The lattice parameter a of H2C3S2 (P2_1/c) as a function of pressure

This section determines the pressure at which the lattice parameter a of H2C3S2 (P2_1/c) reaches 12.95 Å, within 0.05 Å. The answer is obtained from r2SCAN+D3(BJ)-ATM calculations in the unnamed code. The available runs are restricted to the settings 0, 1.5, 3, 4.5 and 6 GPa.

The first run, at 0 GPa, gives 13.73 Å. It is known that pressure usually shortens the lattice parameters. With the present value too high, the appropriate next setting is 1.5 GPa, and it gives 13.35 Å. A linear estimate from the last two runs places the target near 3.1 GPa. The closest setting available, 3 GPa, yields 13.12 Å. From the last two runs, a linear estimate puts the target at approximately 4.1 GPa. The next run is therefore at 4.5 GPa, the nearest setting available, and gives 12.96 Å. This meets the target within the tolerance, and the search is concluded.

All calculations are collected in the following table, in order of execution.

```
pressure (GPa)  a (Å)
0               13.73
1.5             13.35
3               13.12
4.5             12.96
```